Target: a formation energy of -2.9845 eV/atom, within 0.1000 eV/atom. Candidates: 11 crystals that contain titanium. Method: r2SCAN in the unnamed code, one crystal per run. For each candidate we already have the mean nearest-neighbour distance from previous calculations, as listed here:

```
candidate	structure	mean nearest-neighbour distance (Å)
Sr3Ti2RuO9	P4/mmm	2.1103
Ti4In2NO	P-3m1	2.3188
HfTiN	Pmn2_1	2.1358
Hf2Ti5NbSi8	Pmm2	2.5958
TiNbSiGe	Cmm2	2.5713
Ti2TaMo3	P4/mmm	2.7484
TiSiO4	P4_122	1.6731
HfTi3N4	I4/mmm	2.1468
TiAlRu2	P4/mmm	2.6154
ZrTiNb2N4	I-4m2	2.1811
Ti2NbWSi4	Pmm2	2.6127
```

Earlier results for crystals that contain titanium show that those with a larger mean nearest-neighbour distance mostly have a higher formation energy. We use this to guide the choice of the next candidate.

First up is ZrTiNb2N4, with a calculated formation energy of -1.5116 eV/atom. To bring the value down toward the target, we try a smaller mean nearest-neighbour distance. TiSiO4, at 1.6731 Å, gives -3.0776 eV/atom. This is close enough to the target, and the search among the candidates ends here after two runs.